# Zr2HfTiO8 (P-4m2): volume per atom as a function of pressure

Which pressure gives Zr2HfTiO8 (P-4m2) a volume per atom of 11.032 Å³? The tolerance is 0.050 Å³. Runs with MACE-MPA-0 in MACE 0.3.16 settle this. Each run must use one of the settings 0, 4, 8 and 16 GPa.

At 16 GPa the result is 10.399 Å³. The result up to now is too low. The relevant fact is that pressure lowers the volume per atom. This points toward 4 GPa. At 4 GPa the value is 11.030 Å³. The result matches the target of 11.032 Å³ within the tolerance. The search stops after two runs.